The task is to find out at which biaxial strain in the (0001) plane the band gap of Cd2SeS (P3m1) equals 1.421 eV, within 0.010 eV, using calculations with LAK in VASP. Before these calculations, the crystal structures had been relaxed with a different method, PBEsol. For this question, the runs are limited to -4.5, -3, -1.5 and 0 %. Other settings cannot be computed here.

The calculation at -3 % comes first and gives 1.518 eV. This value is above the target. With only one run, we cannot yet tell which direction helps, so we try -4.5 % next and get 1.418 eV. Good, that lies within the tolerance of the target value. The search ends here. Interpolating between the runs, the value would be exactly 1.421 eV at about -4.45 %.